Finding the pressure at which HgCdTe2 (P3m1) attains a chosen minimum optical phonon frequency

At what pressure does HgCdTe2 (P3m1) reach a minimum optical phonon frequency of 11.3 cm⁻¹, within 0.6 cm⁻¹? I addressed this with a series of MACE-MPA-0+D3(BJ) calculations in MACE. Calculations can be carried out only at the following settings: 0, 1, 2 and 4 GPa.

My first run used 0 GPa and gave a value of 22.2 cm⁻¹. Starting from an extreme setting gave a value that was too high. With every remaining setting on one side, 1 GPa was tried next, and the result was 20.4 cm⁻¹.

The value moved toward the target without reaching it. I therefore continued to 2 GPa and obtained 18.0 cm⁻¹. The last two runs, joined by a straight line, point to about 4.8 GPa. At 4 GPa, the closest available setting, I obtained 11.0 cm⁻¹. This is close enough to 11.3 cm⁻¹ to fall within the tolerance, so no further runs were needed.

The complete sequence of runs described above is listed in the following table.

| pressure (GPa) | min. optical phonon at Γ (cm⁻¹) |
|---|---|
| 0 | 22.2 |
| 1 | 20.4 |
| 2 | 18.0 |
| 4 | 11.0 |